## Target volume per atom of Al3Cu2 (P-3m1) and the biaxial strain in the (0001) plane that yields it

Calculations with PBEsol in VASP determine at which biaxial strain in the (0001) plane the volume per atom of Al3Cu2 (P-3m1) comes to 14.747 Å³ within 0.040 Å³. The available settings are limited to -1.6, -0.8, 0, +0.8 and +1.6 %.

At 0 %, the first calculation yields 14.542 Å³. We know that stretching a crystal usually gives it more volume. As the present value is too low, the search continues with +0.8 % and obtains 14.726 Å³. This value is within the tolerance, which ends the search.